To find the pressure that brings the minimum direct gap of Zn2CdHgS4 (Cm) to 0.917 eV, within a tolerance of 0.007 eV, a sequence of PBE+D3(BJ) calculations was run with Quantum ESPRESSO. The geometries entering these calculations stem from an earlier relaxation with r2SCAN. It should be kept in mind that the available settings are limited to 0, 1.5, 3 and 6 GPa.

The search begins at 0 GPa, where the result is 0.842 eV. A value that is too low at the very end of the range leaves only the settings on one side to be tried, and the search accordingly moved to 1.5 GPa, where the result was 0.884 eV.

Linear estimation from the two most recent results places the target near 2.7 GPa. The closest setting on offer is 3 GPa, where the result is 0.921 eV. Since this meets the target of 0.917 eV within the tolerance, the search ended here, having required three runs in all.